### Share of C replaced by S and the lattice parameter a of Nb2C (CdI2 type)

The aim was to find the share of C replaced by S at which the lattice parameter a of Nb2C (CdI2 type) reached 3.2203 Å, within 0.0040 Å. Each run was a PBE calculation in GPAW. No runs were possible at settings other than 0, 11.11, 16.67 and 25 %.

A first run was made at 11.11 %, giving 3.1688 Å.
The value fell short of the target, and one run alone gave no direction. A run at 25 % followed and gave 3.2201 Å.
That value was close enough to 3.2203 Å, and the search stopped there, having taken two runs.